TiCo6Ge6 (P6/mmm): choice of share of Ge replaced by Si for a target lattice parameter a

Question: which share of Ge replaced by Si brings the lattice parameter a of TiCo6Ge6 (P6/mmm) to 4.880 Å, within 0.008 Å? Method: PET-OMat-S in UPET. The choice of setting is limited to 0, 33.3, 50, 83.3 and 100 %.

Starting at 33.3 % gives a value of 4.973 Å. The value is above the target. A second run at 83.3 % is needed to find the direction. It gives 4.884 Å. This is within the tolerance of the target. The search ends.